The question was at which strain along [11-20] under uniaxial stress the minimum direct gap of MgO (wurtzite) reaches 5.68 eV, to within 0.01 eV. I've tried to answer it with G0W0@PBE calculations in ABINIT. For the geometries, I used structures that had been relaxed with PBEsol beforehand. I should mention that I'm limited to -0.8, 0, +0.8 and +1.6 %, and runs at any other setting aren't possible.

Starting at 0 %, I obtained 5.63 eV. Too low, then, though from one point there's no telling which way to go. I therefore did a second run at +1.6 %, which came out at 5.50 eV. Fitting a straight line to the last two runs points to about -0.62 %. The run at -0.8 %, as close to that as the settings allow, gave 5.68 eV. That falls within the tolerance, so no further runs were needed.